At which biaxial strain in the (100) plane does LiInO2 (I4_1/amd) reach a band gap of 1.76 eV, within 0.01 eV? I worked this out with PBEsol calculations in Quantum ESPRESSO 7.5. Runs are possible at 0, +1.2, +2.4 and +3.6 % and at no setting in between.

First I tried 0 % and got 1.91 eV.

After the first result came back too high at an end of the range, the search could only go one way. +2.4 % was next in line and returned 1.76 eV. With that, the target of 1.76 eV is met within the tolerance, and the search is done.